**Target density within a group of crystals that contain nitrogen**

Among 15 crystals that contain nitrogen, which one has a density of 9.260 g/cm³, within 0.300 g/cm³? vdW-DF-cx calculations in VASP 6.6.1 are run for one candidate at a time.

For every candidate, the mean atomic mass is already known. It is listed below.

\begin{tabular}{lrr}
\hline
candidate & structure & mean atomic mass (u) \\
\hline
Hf5SiN8 & R-3m & 74 \\
ZnSnN2 & P-6m2 & 53 \\
GaN & zinc blende & 42 \\
SiGe5N8 & R-3m & 36 \\
Zr2HfNbN4 & P-6m2 & 64 \\
HfNbV2N4 & P-6m2 & 54 \\
YGaN2 & P3m1 & 47 \\
Y2Sc2InN5 & C2/m & 45 \\
NaN3 & C2/m & 16 \\
ZrNCl & R-3m & 47 \\
HfN & zinc blende & 96 \\
HfTi2NbN4 & P-6m2 & 53 \\
VN & P-62m & 32 \\
Sc2InN3 & I4/mmm & 41 \\
InAuN2 & R-3m & 85 \\
\hline
\end{tabular}

The choice follows a trend seen in earlier results for crystals that contain nitrogen. There, a higher mean atomic mass mostly means a higher density. Starting with InAuN2 gives a density of 11.225 g/cm³. The result is above the target. Hf5SiN8 has a lower mean atomic mass (74 u) and is tried next. It gives 9.961 g/cm³. A straight line through the last two points meets the target near a mean atomic mass of 68 u. Among those left, Zr2HfNbN4 is nearest with 64 u. Its result is 9.288 g/cm³. This crystal meets the target. Done.